The task is to find the share of Ge replaced by C at which SiGe2Sn (P-4m2) has a mean nearest-neighbour distance of 2.1017 Å, to within 0.0100 Å. The mean nearest-neighbour distance is calculated with PBE in VASP. We are restricted to runs at 0, 25, 50, 75 and 100 %.

We start at 75 %. The result is 2.0663 Å.
The first result falls short of the target. A second point is needed to see the direction, so we calculate at 50 % and get 2.1277 Å.
The search ends without a match. The results for 50 % and 75 %, which sit next to each other among the available settings, lie on either side of 2.1017 Å, and neither is within the tolerance. The best of them is 50 % with 2.1277 Å. A straight line between them meets the target near 61 %.